### Finding the biaxial strain in the (001) plane that gives Si3C (P-4m2) a desired mean nearest-neighbour distance

At which biaxial strain in the (001) plane does the mean nearest-neighbour distance of Si3C (P-4m2) come to 2.0496 Å, within 0.0020 Å? We settle this by calculations with LDA in CP2K 2026.2. Calculations are available only at the following settings: 0, +1.2, +2.4 and +3.6 %.

A first calculation at +2.4 % yields 2.0618 Å. The value so far is too high. Since stretching a crystal usually moves its atoms apart, the next setting to try is +1.2 %, which gives 2.0490 Å.

The result lies within the tolerance of the target value, so no further runs are needed. Interpolated between the runs, the setting for exactly 2.0496 Å is about +1.26 %.